### A search of crystals of four elements for a specified mean nearest-neighbour distance

We search among 11 crystals of four elements for a crystal with a mean nearest-neighbour distance of 2.18 Å, within 0.02 Å. We calculate the mean nearest-neighbour distance for one candidate at a time with r2SCAN+SOC in the unnamed code.

We list the known mean atomic mass of the candidates below.

```
candidate     structure  mean atomic mass (u)
AlSb3PN3           P3m1                  58.2
Cs2PtCl5F          I4mm                  73.0
MgSiSbAs     I2_12_12_1                  62.3
MgZrSeC            P3m1                  51.6
Zr2Pb2P3Cl3       P-6m2                  79.6
RhIrWMo            Pmmm                 143.7
ZrTiW2N2           Amm2                  89.1
Ga4BSb2As3          R3m                  75.8
V3WSi2C2           P3m1                  52.1
Hg6Te3SeS2         P31m                 144.1
LiScAuSn          F-43m                  91.9
```

In earlier results for crystals of four elements, crystals with a higher mean atomic mass mostly show a larger mean nearest-neighbour distance. The search relies on this trend.

1. Our first calculation, for LiScAuSn, gives 2.88 Å.
2. The result lies above the target, which points to V3WSi2C2 with its lower mean atomic mass of 52.1 u. It yields 2.17 Å.

This crystal fulfils the criterion, which concludes the search.